Finding the share of Zr replaced by Ti that gives ZrO2 (P4_2/nmc) a set band gap

At which share of Zr replaced by Ti would the band gap of ZrO2 (P4_2/nmc) come to 2.31 eV, within 0.03 eV? We answered this with LDA runs in CP2K 2026.2. Structural relaxation had been done separately, with PBEsol. The available runs covered 0, 25, 50, 75 and 100 % and no other settings.

The search began at 75 %, with a result of 2.39 eV. As the value was too high and the direction unclear, we made a second run at 100 %. The result was 2.31 eV. That result lay close enough to the target of 2.31 eV, so no further runs were made.